Among 12 films that contain silver, I want one whose surface energy is 1.05 J/m², within 0.02 J/m². I run EAM in LAMMPS 22 Jul 2025, one candidate after another.

The mean nearest-neighbour distance of every candidate is already known from earlier calculations. I list them here.

| candidate | crystal structure | film | mean nearest-neighbour distance (Å) |
|---|---|---|---|
| Ag5Au4(100) | I4/mmm | 8.6 Å | 2.7789 |
| AlAg(100) | P2/m | 8.6 Å | 2.7956 |
| AgPt(11-20) | WC type | 4.2 Å | 2.6252 |
| Al3Ag(111) | Cu3Au type | 9.4 Å | 2.8192 |
| CoAg(11-20) | R-3m | 5.4 Å | 2.5393 |
| Cu2Ag(10-10) | P-3m1 | 7.0 Å | 2.5431 |
| CuAg(001) | C2/m | 12.9 Å | 2.6251 |
| Al2CuAg(110) | P4mm | 5.9 Å | 2.6862 |
| AlCoAgPt(110) | F-43m | 6.4 Å | 2.5400 |
| CoCu2Ag(11-20) | P3m1 | 6.5 Å | 2.5173 |
| CoCuAg(11-20) | P3m1 | 4.0 Å | 2.5061 |
| Ag3Pd(11-20) | P-6m2 | 8.5 Å | 2.7428 |

I rely on a trend seen in earlier results for films that contain silver: a larger mean nearest-neighbour distance usually means a lower surface energy.

1. First candidate: Al3Ag(111). Result: 0.95 J/m².
2. That is below the target. Next is Ag5Au4(100), with a smaller mean nearest-neighbour distance of 2.7789 Å. Result: 1.05 J/m².

That is the crystal sought. I needed two runs to find it.